The question here is which biaxial strain in the (11-20) plane brings the mean nearest-neighbour distance of In3Ni2 (P-3m1) to 2.6492 Å within 0.0010 Å. It is answered with MACE-MPA-0 calculations in MACE 0.3.16. At settings other than 0, +0.5, +1 and +1.5 %, no runs could be done.

Starting at +1.5 % gives a value of 2.6756 Å.
Up to this point the value was too high. It is known that stretching a crystal usually moves its atoms apart, so the search moved to +0.5 % and obtained 2.6592 Å.
The last two runs give a linear estimate of about -0.11 %. The nearest setting to this is 0 %, where the result is 2.6494 Å.
The difference from the target is within the tolerance, and the search was complete after three runs.